**Finding the thickness of a film with (010) faces that gives AlBN2 (Cm) a chosen electron affinity**

At which thickness of a film with (010) faces does the electron affinity of AlBN2 (Cm) come to 2.966 eV, within 0.040 eV? Calculations with PBEsol in Quantum ESPRESSO 7.5 answer this. Runs are available only at the following settings: 4.1, 5.4, 6.8 and 8.1 Å.

A first run at 4.1 Å yields 3.637 eV. Since the first value, taken at one end of the available settings, was too high, the remaining candidates all lie on a single side. Next comes 6.8 Å, and it gives 2.745 eV. The results at 4.1 Å and 6.8 Å bracket the target. A run at 5.4 Å, in between, gives 2.978 eV. That falls within the tolerance, which completes the search in three runs.